Mean nearest-neighbour distance of Sc2Al2InN5 (R-3m) as a function of share of Al replaced by Ga

At which share of Al replaced by Ga does the mean nearest-neighbour distance of Sc2Al2InN5 (R-3m) reach 2.184 Å, within 0.004 Å? Calculations with SevenNet-l3i5 in SevenNet 0.13.0 answer this. Runs are available only at 0, 25, 50, 75 and 100 %.

The run at 0 % comes first and gives 2.163 Å. An end-of-range setting was used first. Its value was too low, and only one direction was left open. The next run, at 25 %, gave 2.166 Å. Still short of the target after a step in the right direction, the search moves on to 50 %: 2.174 Å. A straight line through the last two runs reaches the target at about 81 %. The nearest available setting, 75 %, gives 2.192 Å. Settings 50 % and 75 % are next to each other and their results enclose the target of 2.184 Å. Neither is close enough. The closer of the two is 75 %, at 2.192 Å. On a straight line between them, the target lies near 64 %.